Out of 11 crystals that contain gallium, the aim was to find one with a formation energy of 0.1475 eV/atom, allowing 0.0200 eV/atom. Candidates were calculated one after another with r2SCAN in the unnamed code. Earlier calculations had given the mean nearest-neighbour distance for every candidate. These values are collected in the following table.

| candidate | mean nearest-neighbour distance (Å) |
|---|---|
| Ga6Sb3As2P (Cm) | 2.478 |
| Ga4SbAs3 (Cm) | 2.480 |
| GaP (NiAs type) | 2.567 |
| Ga4InP5 (R3m) | 2.373 |
| GaP (zinc blende) | 2.361 |
| Ga2In2Sb3As (R3m) | 2.665 |
| Ga2In5As7 (R3m) | 2.560 |
| GaIn5Sb6 (P3m1) | 2.793 |
| Zn2GaPN4 (I-4) | 1.786 |
| GaIn5N6 (P3m1) | 2.103 |
| Ga7In (I4/mmm) | 2.888 |

For crystals that contain gallium, earlier results indicated that a larger mean nearest-neighbour distance mostly went with a higher formation energy. We used this to choose among the candidates. The search started with Ga6Sb3As2P. Its formation energy was -0.3034 eV/atom. The last value fell short of the target, so GaIn5Sb6, with its larger mean nearest-neighbour distance of 2.793 Å, was calculated next, giving -0.2136 eV/atom. The value lay below the target, so the search moved to a larger mean nearest-neighbour distance. For Ga7In, with 2.888 Å, the calculation gave 0.1453 eV/atom. This crystal met the target within the tolerance, and the search ended after three runs.